Finding the share of Na replaced by Li that gives Na4AgBr2Cl3 (Immm) a chosen lattice parameter b

At which share of Na replaced by Li does the lattice parameter b of Na4AgBr2Cl3 (Immm) come to 5.725 Å, within 0.020 Å? I used PBEsol calculations in SIESTA 5.4.2 to find out. The answer has to come from runs at 0, 25, 50, 75 and 100 %, as I cannot run at any other setting.

The first run, at 25 %, gives 5.627 Å. The value is too low. With a single run the direction is not yet clear, so I tried 75 % next, which gives 5.513 Å. That moved away from the target, so the next run was on the other side, at 0 %. The result is 5.733 Å. With this result the search is finished, after three runs in total. Interpolated between the runs, the value of exactly 5.725 Å lies at about 1.9 %.